### Setting the lattice parameter c of GaInO3 (C2/m) through the pressure

For GaInO3 (C2/m), the pressure is sought at which the lattice parameter c equals 6.837 Å within a tolerance of 0.008 Å. The calculations use PBE in CP2K 2026.2. At settings other than 0, 2, 4, 6 and 8 GPa, no runs could be done.

A first run is made at 0 GPa. It gives 6.888 Å. It is known that pressure usually shortens the lattice parameters. With the current value too high, the search therefore moves to 2 GPa, where the result is 6.839 Å. The deviation from the target is now within the tolerance, and the search is concluded.